Tuning PbTiO3 (Amm2) to a wanted minimum direct gap by varying the biaxial strain in the (001) plane

The question is at which biaxial strain in the (001) plane the minimum direct gap of PbTiO3 (Amm2) reaches 2.70 eV, within 0.01 eV. I answered it with PBE calculations in ABINIT. You can't pick an arbitrary value here. Runs are possible only at -2, -1, 0, +1 and +2 %.

At -2 % the result is 2.75 eV. Too high on the first try, and that try was already at one end of the range. So the remaining candidates all lie on one side, and the next run uses 0 %, giving 2.65 eV. A straight line through the last two runs reaches the target at about -1.0 %. The nearest available setting is -1 %, which gives 2.70 eV. That is within the tolerance, so the search stops here.